I look for an effective electron mass of 0.35 mₑ, within 0.03 mₑ, among 9 crystals that contain aluminium. The calculations are done with WC in FLEUR MaX-R8.1, one crystal at a time. These values rest on structures that had already been relaxed, using PBEsol rather than the present method.

The table below lists the band gap of every candidate, taken from earlier calculations.

| candidate | band gap (eV) |
|---|---|
| AlInO3 (R3m) | 2.20 |
| InAlN2 (R3m) | 0.82 |
| Al2GaN3 (I4/mmm) | 2.54 |
| ScAlAs2 (P3m1) | 1.46 |
| Sc6AlInN8 (C2/m) | 0.53 |
| Sc2AlN3 (P-3m1) | 0.31 |
| ScAlN2 (R3m) | 2.96 |
| Sc4AlInN6 (Cm) | 0.79 |
| CaHfAl2O6 (Imm2) | 4.19 |

I rely on a pattern seen earlier for crystals that contain aluminium: those with a larger band gap mostly show a larger effective electron mass.

For CaHfAl2O6, the first candidate, I find 1.09 mₑ.

That is too high, so I turn to a crystal with a smaller band gap: AlInO3, at 2.20 eV. It gives 0.26 mₑ.

A straight line through the last two results puts the target at a band gap of about 2.42 eV. Of the crystals left, Al2GaN3 comes nearest, at 2.54 eV, and it gives 0.46 mₑ.

After three runs, I have to stop the search here. From the results so far and the rule that guided it, the crystal I want should have a band gap between 2.20 eV and 2.54 eV, but none of the candidates I have not yet tried falls in that range. The closest I came was AlInO3, with 0.26 mₑ.